### Finding the strain along the line at right angles to a shortest lattice vector under uniaxial stress at which InS (single layer) reaches a set band gap

At which strain along the line at right angles to a shortest lattice vector under uniaxial stress does the band gap of InS (single layer) come to 2.48 eV? The tolerance is 0.01 eV. Runs are done with HSE06 in VASP. Structures come from an earlier relaxation with PBE. The choice is limited to -1.6, -0.8, 0, +0.8 and +1.6 %. Runs at other settings are not possible.

First setting 0 %. The value comes out as 2.59 eV.

The value lies above the target. A second run at −0.8 % should show the direction. It gives 2.64 eV.

A straight line through the last two runs reaches the target at about +1.76 %. The nearest available setting is +1.6 %. It gives 2.47 eV.

This is close enough. The search is complete after three runs.

Below is the full list of runs, kept in the order they were made.

\begin{tabular}{lr}
\hline
strain (\%) & band gap (eV) \\
\hline
0 & 2.59 \\
-0.8 & 2.64 \\
1.6 & 2.47 \\
\hline
\end{tabular}